Using PBEsol in the unnamed plane-wave code, we searched for the biaxial strain in the (0001) plane giving a density of 13.701 g/cm³ for IrSn (NiAs type), to within 0.020 g/cm³. Only the settings -1.6, -0.8, 0, +0.8 and +1.6 % were accessible to the calculations.

The first run, at 0 %, gave 13.451 g/cm³. So far the value had been too low. As stretching a crystal usually lowers its density, the search continued at −1.6 %, where the result was 13.700 g/cm³. The value was within the tolerance, which ended the search.